**Screening crystals of space group Imma by band gap**

This search goes through 10 crystals of space group Imma one at a time, calculating the band gap with LDA in GPAW 26.7.0, until one reaches 3.6 eV within 0.1 eV. For all candidates the mean atomic mass is already available:

```
candidate,mean atomic mass (u)
MgZnCu,51
K2Li2TeS,42
ScZnAlO4,29
MgSn2O4,47
BaSrO2,64
TaNbC2,74
AlPtPb,143
MgAgPt,109
MgCuAg,65
ZrSnS4,56
```

Among earlier results for crystals of space group Imma, those with a higher mean atomic mass mostly have a smaller band gap, which guides the choice here.

First up is BaSrO2: its band gap comes out at 1.9 eV. The result is below the target, so we moved to ScZnAlO4, whose mean atomic mass is lower at 29 u. It gives 3.6 eV. This is the crystal sought, so the search ends here.